On the biaxial strain in the (010) plane required for a chosen mean nearest-neighbour distance in TaNbN2 (C2)

This search looks for the biaxial strain in the (010) plane at which the mean nearest-neighbour distance of TaNbN2 (C2) equals 2.0813 Å, with a tolerance of 0.0006 Å. The calculations are done with PET-MAD-S 1.6 in UPET 0.3.1. Only the settings -1, -0.5, 0, +0.5 and +1 % can be computed.

At −1 %, the starting point, the result is 2.0695 Å. The value so far is too low. Since stretching a crystal usually moves its atoms apart, the next setting is 0 %. It gives 2.0761 Å.

A linear estimate from the last two results puts the target near +0.79 %. The closest setting available, +1 %, gives 2.0813 Å. The search ends here, after three runs. The result is within the tolerance.